The aim was to identify which of 11 films that contain silicon had a work function of 4.300 eV within 0.030 eV. Candidates were calculated one after the other with PBEsol in GPAW. Values of the mean nearest-neighbour distance from earlier calculations were available for all candidates and are given below.

| candidate | crystal structure | film | mean nearest-neighbour distance (Å) |
|---|---|---|---|
| TiCoSi(010) | Pnma | 5.5 Å | 2.3492 |
| W2MoSi4Ge2(010) | C2/m | 6.9 Å | 2.5462 |
| Ta3Si2Ge4(001) | C222 | 13.3 Å | 2.6128 |
| NbGaSi2(001) | P2_1 | 15.0 Å | 2.5442 |
| HfNi2Si2(100) | I4/mmm | 5.6 Å | 2.3259 |
| BaCaSi4(110) | C222_1 | 19.5 Å | 2.6300 |
| HfTa2Si6(001) | C222 | 6.6 Å | 2.5822 |
| TiMoSi4(110) | F222 | 8.1 Å | 2.4799 |
| TiSiGe(001) | C2/c | 4.3 Å | 2.5042 |
| Mo2Si3Ge(010) | Amm2 | 9.1 Å | 2.5433 |
| NiSi(010) | Pmmn | 4.9 Å | 2.3033 |

For films that contain silicon, earlier results indicated that the work function was mostly smaller when the mean nearest-neighbour distance was larger. The choice of candidates followed this trend.

We began with TiCoSi(010), which gave 4.557 eV. Since the value exceeded the target, the next candidate was chosen with a larger mean nearest-neighbour distance. The calculation for TiMoSi4(110) (2.4799 Å) yielded 4.305 eV. This crystal was therefore identified as the one sought, and the search ended after two runs.